Finding the biaxial strain in the (010) plane that gives Si3Ge2SnC2 (Pm) a desired strain normal to the plane

This section seeks the biaxial strain in the (010) plane at which Si3Ge2SnC2 (Pm) attains a strain normal to the plane of 1.678 %, to within 0.200 %, using SevenNet-0 as implemented in SevenNet. Calculations are available only at -1.6, -0.8, +0.8 and +1.6 %, so the answer can be given only in terms of these settings.

At +0.8 %, the initial run produces −0.838 %.

The value obtained so far is too low, and since a crystal that is stretched in a plane usually gets thinner across it, the next run was placed at −1.6 %, which gave 1.740 %. The result is thus within the tolerance, which concludes the search after two runs.